## Finding the biaxial strain in the (001) plane that gives La2CrO6 (I-42m) the wanted volume per atom

For La2CrO6 (I-42m) we search for the biaxial strain in the (001) plane that gives a volume per atom of 15.55 Å³ within 0.01 Å³. Each run is a WC calculation in SIESTA 5.4.2. The setup allows runs at -1.5, -1, -0.5 and 0 % and at nothing in between.

A first calculation at 0 % yields 15.62 Å³.

Our last value was too high, and since stretching a crystal usually gives it more volume, we know where to look next. The run at −0.5 % gives 15.55 Å³.

That is within the tolerance, so the search ends here.